Using PBEsol in VASP 6.6.1, candidates from 14 crystals of two elements are calculated one after another to find a mean nearest-neighbour distance of 2.46 Å, within 0.03 Å. Each candidate's mean atomic mass, known beforehand, appears in the table below.

| candidate | mean atomic mass (u) |
|---|---|
| Fe2Co (Fmmm) | 57 |
| Bi2Te3 (R-3m) | 160 |
| CaS3 (Pmm2) | 34 |
| TaW6 (R-3) | 183 |
| InAs (Pa-3) | 95 |
| Hf6Ta (I4/mmm) | 179 |
| NiCu (P4/nmm) | 61 |
| Ge7Sn5 (R3) | 92 |
| Al2Se3 (R3) | 58 |
| TeSe (Imma) | 103 |
| Fe3S4 (F-43m) | 42 |
| TiCu (Pnma) | 56 |
| ZrP2 (Pnma) | 51 |
| IrPb (NiAs type) | 200 |

Earlier results for crystals of two elements show that those with a higher mean atomic mass mostly have a larger mean nearest-neighbour distance, and this guides the choice.

The first candidate is Ge7Sn5, with a mean nearest-neighbour distance of 2.54 Å.

Too high. Next comes Al2Se3, whose mean atomic mass is lower, at 58 u, and its result is 2.35 Å.

Too low. Next comes NiCu, whose mean atomic mass is higher, at 61 u, and its result is 2.45 Å.

That value lies close enough to 2.46 Å, and this crystal ends the search after three runs.